The question is which of 9 crystals that contain tungsten has a mean nearest-neighbour distance of 2.653 Å, within 0.020 Å. The mean nearest-neighbour distance is calculated with MS2 in VASP, one candidate at a time. Already known for all of them, the mean atomic mass is shown in the following table.

```
candidate         structure  mean atomic mass (u)
Ta2WB6                 R-3m                  67.8
WSe3                 P4/nmm                 105.2
BaWO3      cubic perovskite                  73.8
TiRu2W               P4/mmm                 108.5
WAs                  I4_1md                 129.4
Ta3W5                  Pmmm                 182.8
Ir3Ru3W2              P-6m2                 155.9
HfNbWC3                P3m1                  81.9
WMo2                 P4/mmm                 125.2
```

For crystals that contain tungsten, earlier calculations indicate that where the mean atomic mass is higher, the mean nearest-neighbour distance is mostly larger as well. This trend steers the search.

The first candidate is BaWO3, with a calculated mean nearest-neighbour distance of 2.184 Å. Since the result lies below the target, the next candidate should have a higher mean atomic mass. The crystal WAs, with 129.4 u, gives 2.537 Å. A straight line through the last two results puts the target at a mean atomic mass of about 147.7 u. Of the candidates left, Ir3Ru3W2 comes nearest, at 155.9 u, and gives 2.679 Å. The search ends here without a match. Taken together, the results so far and the rule that guided the search place the mean atomic mass of the wanted crystal between 129.4 u and 155.9 u, yet none of the untried candidates falls in that range. The closest value found was that of Ir3Ru3W2, at 2.679 Å.